# Finding the biaxial strain in the (001) plane that gives AlGa2Sb2As (Imm2) the wanted density

Task: find the biaxial strain in the (001) plane at which the density of AlGa2Sb2As (Imm2) reaches 5.05 g/cm³, within 0.01 g/cm³. We answer this with r2SCAN calculations in VASP 6.6.1. Pick the setting from this list: -3, -2, -1 and 0 %. Other values cannot be run.

The first run is at −2 %. It gives 5.11 g/cm³. With 0 % we get 4.99 g/cm³. We chose this setting because the last value was too high and stretching a crystal usually lowers its density. A straight line through the last two runs reaches the target at about −1.0 %. The nearest available setting is −1 %. It gives 5.05 g/cm³. We are close enough to 5.05 g/cm³ now, so we stop. In total we made three runs.